The biaxial strain in the (11-20) plane at which the density of MoP (WC type) reaches 7.38 g/cm³, within 0.02 g/cm³, is sought by calculations with MS1 in VASP. No settings other than -2, -1, 0, +1 and +2 % were considered in the runs.

A first run at +2 % gives 7.17 g/cm³. It is known that stretching a crystal usually lowers its density. As the current value is too low, 0 % is run next and gives 7.35 g/cm³. The direction was correct, though the target was not yet reached. At -1 %, further along, 7.44 g/cm³ is obtained. The search ends without a match. Between the adjacent settings -1 % and 0 % the target of 7.38 g/cm³ is crossed, but both results are outside the tolerance. The nearest is 0 % with 7.35 g/cm³, and interpolation suggests about -0.3 %.